## A search among crystals that contain niobium for a given formation energy

Which of 15 crystals that contain niobium reaches a formation energy of −1.11 eV/atom within 0.10 eV/atom? We answer this by calculating each candidate in turn with PBE in GPAW. The table below lists the volume per atom of every candidate from earlier calculations.

| candidate | volume per atom (Å³) |
|---|---|
| NbVSi (P3m1) | 16.1 |
| TaNb5C5 (Cm) | 12.2 |
| Hf2Nb (P-3m1) | 21.4 |
| NbGe2B (R3m) | 15.6 |
| K2TaNbO6 (P4/mmm) | 13.0 |
| TiTaNb2O8 (Pm) | 11.7 |
| Nb3V3GeSn (Pmm2) | 16.3 |
| Ta3Nb2VN6 (P3) | 11.2 |
| TaNb2N3 (R32) | 10.9 |
| ZrNbSi4 (F222) | 15.6 |
| Nb2CN (Imm2) | 11.2 |
| HfTaNbC3 (P3m1) | 11.6 |
| NbVAs4 (Cm) | 17.4 |
| Nb6C5 (C2/m) | 12.2 |
| NbW (Cmmm) | 16.9 |

Among crystals that contain niobium, a larger volume per atom mostly goes with a higher formation energy, according to earlier results. The search uses this to pick the next candidate. The search starts with NbVAs4 and yields −0.46 eV/atom. The result exceeds the target. We therefore pick NbGe2B, whose volume per atom is smaller at 15.6 Å³, and obtain 0.14 eV/atom. The rule of thumb fails for NbGe2B, whose result moves away from the target, showing that the volume per atom does not settle everything. The search proceeds. Since the value lies above the target, we choose a smaller volume per atom and calculate Ta3Nb2VN6 (11.2 Å³), which gives −1.14 eV/atom. This crystal meets −1.11 eV/atom, and the search concludes.